Which of 15 crystals of three elements has a bulk modulus of 127.24 GPa, within 6.00 GPa? The bulk modulus is calculated with PET-OMat-S in UPET, one candidate at a time. Each candidate's mean nearest-neighbour distance, known from earlier calculations, is given in the following table.

| candidate | mean nearest-neighbour distance (Å) |
|---|---|
| Fe3NiB2 (Fmm2) | 2.14 |
| Ga5Sb2P3 (R3m) | 2.44 |
| Al5BiSb4 (R3m) | 2.70 |
| Al2RhRu (P4/mmm) | 2.60 |
| Mg3NiC4 (Immm) | 1.82 |
| MgCuSe2 (Pmn2_1) | 2.44 |
| Zr2AlN (P6_3/mmc) | 2.45 |
| TiGaAu (half-Heusler) | 2.64 |
| ScHfNi4 (F-43m) | 2.58 |
| Co3SiSn3 (Cm) | 2.42 |
| Si2SnPb5 (P3m1) | 2.75 |
| InB4Sb5 (Cm) | 2.35 |
| Zn5CoO6 (P3m1) | 2.00 |
| FeBiI (Pmn2_1) | 2.64 |
| Ga5B2N7 (R3m) | 1.79 |

In earlier results for crystals of three elements, crystals with a larger mean nearest-neighbour distance mostly show a lower bulk modulus, and the candidates are chosen accordingly. First, InB4Sb5 is calculated, giving 76.27 GPa. Too low. Next comes Zn5CoO6, whose mean nearest-neighbour distance is smaller at 2.00 Å, and it gives 128.75 GPa. This matches the target of 127.24 GPa within the tolerance, and after two runs the crystal sought has been found.